To find which of 9 crystals that contain cadmium reaches an elastic constant C13 of 72 GPa within 2 GPa, candidates are calculated in turn with LDA in GPAW.

Earlier calculations provide the mean nearest-neighbour distance for every candidate. These values are collected in the following table.

```json
[
  {"candidate": "ZnCdSeS", "structure": "P3m1", "mean nearest-neighbour distance (Å)": 2.40},
  {"candidate": "ZnCdO2", "structure": "P-4m2", "mean nearest-neighbour distance (Å)": 2.02},
  {"candidate": "Zn2CdTe3", "structure": "P3m1", "mean nearest-neighbour distance (Å)": 2.61},
  {"candidate": "HgCdSe2", "structure": "P-4m2", "mean nearest-neighbour distance (Å)": 2.61},
  {"candidate": "Zn2CdS3", "structure": "I-4m2", "mean nearest-neighbour distance (Å)": 2.33},
  {"candidate": "CdZnS2", "structure": "P-4m2", "mean nearest-neighbour distance (Å)": 2.35},
  {"candidate": "AlInCdSe4", "structure": "I-4", "mean nearest-neighbour distance (Å)": 2.45},
  {"candidate": "NaCdP", "structure": "P6_3mc", "mean nearest-neighbour distance (Å)": 2.59},
  {"candidate": "Zn2CdSe3", "structure": "P3m1", "mean nearest-neighbour distance (Å)": 2.43}
]
```

Earlier results for crystals that contain cadmium show that those with a larger mean nearest-neighbour distance mostly have a lower elastic constant C13. This trend guides the choice of the next candidate. The search starts with ZnCdO2. Its calculated elastic constant C13 is 133 GPa. The result lies above the target, so the next choice is ZnCdSeS, with a larger mean nearest-neighbour distance of 2.40 Å. This gives 47 GPa. Joining the last two results with a straight line points to a mean nearest-neighbour distance of about 2.29 Å. Among those still untried, Zn2CdS3 (2.33 Å) is nearest, and its result is 69 GPa. What the results and the search rule suggest is a crystal with a mean nearest-neighbour distance from 2.02 Å to 2.33 Å. No candidate that has not yet been tried lies in that interval. The search is therefore closed after three runs without a match, and the closest value reached was that of Zn2CdS3, at 69 GPa.